## Finding the biaxial strain in the (010) plane that gives ReMo3S8 (Pmm2) a chosen volume per atom

At what biaxial strain in the (010) plane does ReMo3S8 (Pmm2) reach a volume per atom of 17.27 Å³, to within 0.04 Å³? Calculations with r2SCAN+D3(BJ) in VASP answer this. The runs are restricted to -3, -2, -1 and 0 %. No other settings can be used.

The search begins with a run at −3 %, giving 17.01 Å³. The value so far is too low. Since stretching a crystal usually gives it more volume, the next run moves to −1 %, which gives 17.54 Å³.

The linear estimate based on the last two results is about −2.0 %, so the next run is at −2 %, the nearest available setting. It gives 17.27 Å³. That is within the tolerance, and the search is complete.